I wanted to find which of 12 crystals with the wurtzite structure has a band gap of 1.96 eV, within 0.09 eV, calculating the band gap for one candidate at a time with PW91 in FLEUR. Before these calculations, I relaxed all structures with PBEsol.

I list the candidates with their mean atomic mass, which was available before the search.

```json
[
  {"candidate": "SnC", "mean atomic mass (u)": 65.36},
  {"candidate": "InAs", "mean atomic mass (u)": 94.87},
  {"candidate": "ZnTe", "mean atomic mass (u)": 96.49},
  {"candidate": "AlSb", "mean atomic mass (u)": 74.37},
  {"candidate": "GaN", "mean atomic mass (u)": 41.87},
  {"candidate": "CuI", "mean atomic mass (u)": 95.22},
  {"candidate": "InSb", "mean atomic mass (u)": 118.29},
  {"candidate": "BeO", "mean atomic mass (u)": 12.51},
  {"candidate": "SiC", "mean atomic mass (u)": 20.05},
  {"candidate": "AlP", "mean atomic mass (u)": 28.98},
  {"candidate": "GaP", "mean atomic mass (u)": 50.35},
  {"candidate": "CdSe", "mean atomic mass (u)": 95.69}
]
```

Among crystals with the wurtzite structure, earlier results indicate that a higher mean atomic mass usually comes with a smaller band gap. This tells me which candidate to try.

I started with InAs and obtained 0.00 eV. The result is below the target. Next came SnC, with a lower mean atomic mass of 65.36 u, which gave 0.97 eV. A straight line through the last two results puts the target at a mean atomic mass of about 35.24 u. Of the remaining candidates, AlP comes nearest (28.98 u), and it gave 1.95 eV. That matches the target of 1.96 eV within the tolerance, so this is the crystal I was after.